Which of 9 crystals of two elements has a band gap of 3.827 eV, within 0.200 eV? To answer this, we calculate the band gap of one candidate after another with LDA in Quantum ESPRESSO. The crystal structures used here had previously been relaxed with PBE.

The table below gives the mean atomic mass of every candidate, which is known beforehand.

| candidate | mean atomic mass (u) |
|---|---|
| GaP (zinc blende) | 50 |
| NiAu7 (Fm-3m) | 180 |
| ZrO2 (Pnma) | 41 |
| MgO (rock salt) | 20 |
| NiPt (CsCl type) | 127 |
| Al2O3 (R-3c) | 20 |
| CuSn (NiAs type) | 91 |
| GeTe (R3m) | 100 |
| CuAu (CsCl type) | 130 |

Among crystals of two elements, a higher mean atomic mass has mostly gone together with a smaller band gap in earlier results. We use this tendency to choose among the candidates.

For Al2O3, the first candidate, the band gap is found to be 5.793 eV. This is too high, so a crystal with a higher mean atomic mass is taken next: GaP, with a mean atomic mass of 50 u. It gives 1.355 eV. Assuming a straight-line relation between the last two results, we arrive at a mean atomic mass of about 33 u. Taking ZrO2, at 41 u the nearest remaining, we find 3.935 eV. This crystal is therefore the one sought, and the search ends here.